This search finds the share of N replaced by Sb that brings the mean nearest-neighbour distance of AlN (wurtzite) to 1.9382 Å, with a tolerance of 0.0200 Å. All runs were done with PBEsol in the unnamed code. For this question, the choice is limited to 0, 25, 75 and 100 %, since those are the only settings at which runs are possible.

Run 1 is at 0 % and yields 1.8915 Å.

Starting from an extreme setting, the first result was too low. Settings on that side are exhausted by definition, so we move inward to 75 %. The result there is 2.2805 Å.

Since the results at 0 % and 75 % bracket the target, we try 25 %, which lies between them. The result is 1.9725 Å.

The search ends without a match. Settings 0 % and 25 % are adjacent and bracket the target of 1.9382 Å, yet both miss the tolerance. Of the two, 25 % comes closest with 1.9725 Å. Interpolating linearly between them puts the target at roughly 14 %.